PBE calculations in the unnamed code are used to find the isotropic strain that gives Ta (bcc) a shortest interatomic distance of 2.967 Å. A result within 0.004 Å counts as a match. The choice of setting is limited to 0, +2.04, +2.91 and +3.24 %.

The first calculation is done at +2.91 %. It gives 2.959 Å.
A value that is too low calls for a change of setting. It is known that stretching the lattice lengthens the bonds. This points to +3.24 %. With +3.24 %, the value is 2.969 Å.
This lies close enough to the target of 2.967 Å. The search stops after two runs.
Interpolating between runs gives about +3.174 % for exactly 2.967 Å.